To find a substitution energy of 5.1 eV within 0.1 eV among 11 zinc-doped crystals, the candidates are calculated one by one with PBEsol in VASP.

Earlier calculations provide the distance to the site's neighbours for all candidates. These values are collected below.

```
candidate   crystal structure                                                               defect  mean distance to neighbours (Å)
CuAu3              Cu3Au type                                           Zn-doped, cell of 32 atoms                            2.825
Li3BN2               P4_2/mnm                                           Zn-doped, cell of 24 atoms                            1.752
BaSrAl8                  C2/m                                           Zn-doped, cell of 30 atoms                            2.612
Cs2CdSe2O6               R-3m                                           Zn-doped, cell of 44 atoms                            2.175
MgSiN2                   R-3m                                           Zn-doped, cell of 28 atoms                            2.167
CoSi                CsCl type                                           Zn-doped, cell of 32 atoms                            2.483
AlGa3In4N8               P3m1                                           Zn-doped, cell of 48 atoms                            2.007
TiPt6Si2                  P-6                                           Zn-doped, cell of 27 atoms                            2.663
Al10WMo                  P312                                           Zn-doped, cell of 48 atoms                            2.760
RbMnSb                 P4/nmm  Zn-doped, −1.5% biaxial strain in the (001) plane, cell of 24 atoms                            2.736
Sc2GaN3                I4/mmm                                           Zn-doped, cell of 30 atoms                            2.280
```

Within zinc-doped crystals, earlier results link a larger distance to the site's neighbours to a smaller value of substitution energy in most cases. The candidates are chosen accordingly. The first candidate is Zn-doped Sc2GaN3, with a substitution energy of 1.3 eV. This result is too low, so the next candidate has a smaller distance to the site's neighbours: Zn-doped Li3BN2, with 1.752 Å. It gives 5.1 eV. The crystal therefore meets the requirement, and no further candidate is examined.